Searching crystals of three elements for a target minimum direct gap

We search 8 crystals of three elements for a minimum direct gap of 1.7 eV, within 0.1 eV, calculating one candidate at a time with r2SCAN in VASP 6.6.1. Known from earlier work, the mean nearest-neighbour distance of each candidate is shown below.

| candidate | structure | mean nearest-neighbour distance (Å) |
|---|---|---|
| TiGeO4 | I-4 | 1.75 |
| Li2CO3 | P6_3/mcm | 1.57 |
| Zr3HfO8 | I-42m | 2.06 |
| ZrGe3O8 | P-4m2 | 1.87 |
| ScAlO3 | cubic perovskite | 1.95 |
| Mg2P2O7 | C2/m | 1.62 |
| HfTiO4 | Pmmm | 2.00 |
| LiIn5Se8 | F-43m | 2.63 |

Within crystals of three elements, earlier results link a larger mean nearest-neighbour distance to a smaller minimum direct gap in most cases. This points the search to the next candidate. First comes TiGeO4, whose minimum direct gap is 5.0 eV. The last value is too high. A larger mean nearest-neighbour distance points to LiIn5Se8, at 2.63 Å, which gives 0.3 eV. Too low. The next candidate should have a smaller mean nearest-neighbour distance, so we take Zr3HfO8 (2.06 Å). Its result is 4.8 eV. No crystal meeting the condition was found in three runs. Taken together with the guiding rule, the results narrow the wanted mean nearest-neighbour distance to the interval between 2.06 Å and 2.63 Å. The untried candidates all lie outside it, so the search ends. The closest value obtained was 0.3 eV, for LiIn5Se8.